### Finding the biaxial strain in the (010) plane for a set strain normal to the plane in Fe2Co (Fmmm)

The search varies the biaxial strain in the (010) plane until the strain normal to the plane of Fe2Co (Fmmm) matches -0.6 % within 0.1 %, using MEAM in LAMMPS 22 Jul 2025. Only the settings -1.5, -0.75, +0.75 and +1.5 % are available for this search.

The initial setting is -0.75 %, and the result is 0.5 %.

So far the result is too high, and a crystal that is stretched in a plane usually gets thinner across it. The next run therefore uses +1.5 % and yields -1.1 %.

The last two runs, joined by a straight line, point to about +0.80 %. The search takes +0.75 %, the nearest available, and obtains -0.6 %.

This result is close enough to -0.6 %, and the search ends after three runs.